Which of the crystals of 5 elements meets the shear modulus target

Using SevenNet-l3i5 in SevenNet, candidates from 14 crystals of 5 elements are calculated in turn to find a shear modulus of 55 GPa, within 2 GPa. The candidates, with formation energy as known from earlier calculations:

```
candidate,formation energy (eV/atom)
Ni2PdPtIr4Si8 (Cm),-0.626
Sc2GaInSi4O14 (C2),-2.701
SiGeSnPbO8 (P2),-1.517
Mg4Zr2SiGeN8 (P1),-0.990
MnAl5Co2NiPt (Pm),-0.667
ScZn2Al2InO8 (Pm),-2.380
VNi2Pd3Si2Ge (Pm),-0.511
ZrHfTiGeO8 (P2),-2.833
LiHfTiBiO6 (R3),-2.556
ZnCd3Te2SeS (Pm),-0.534
Ba2SrZr2Nb2O12 (R-3m),-2.984
CeYCu4Si2Ge2 (P4mm),-0.551
Al2GaIn5As2P6 (Cm),-0.315
Zr3Mn3Ir3Si2Ge (Imm2),-0.527
```

Earlier results for crystals of 5 elements show that those with a higher formation energy mostly have a lower shear modulus. This guides the choice.

ScZn2Al2InO8 is calculated first and gives 62 GPa. Since the value is too high, SiGeSnPbO8 is tried next for its higher formation energy of -1.517 eV/atom. It gives 74 GPa. Against the rule of thumb, SiGeSnPbO8 moved the result away from the target. So the formation energy is not the only factor. Searching on. Since the value is too high, Zr3Mn3Ir3Si2Ge is tried next for its higher formation energy of -0.527 eV/atom. It gives 34 GPa. Linear estimate from the last two results: a formation energy of about -1.047 eV/atom. Next is Mg4Zr2SiGeN8 (-0.990 eV/atom), the closest left, with 56 GPa. Found after four runs: this crystal is within the tolerance of the target value.